Task: find the strain along [110] under uniaxial stress at which ZnO (zinc blende) has a uniaxial stress of 1.812 GPa (tolerance 0.200 GPa). Calculations are run with PBEsol in Quantum ESPRESSO. The available settings are limited to -2.4, -1.2, +1.2 and +2.4 %.

A first run at -2.4 % gives -2.655 GPa. Because more stretching needs more tensile stress, and the value obtained so far is too low, the search was moved to +1.2 %. This run gave 1.343 GPa. The last step went the right way but not far enough, so +2.4 % is tried next. It gives 2.580 GPa. The results for the neighbouring settings +1.2 % and +2.4 % enclose the target of 1.812 GPa, but neither lies within the tolerance, so no suitable setting was found. The nearer of the two is +1.2 %, which gave 1.343 GPa. Interpolating linearly, the target is reached at about +1.7 %.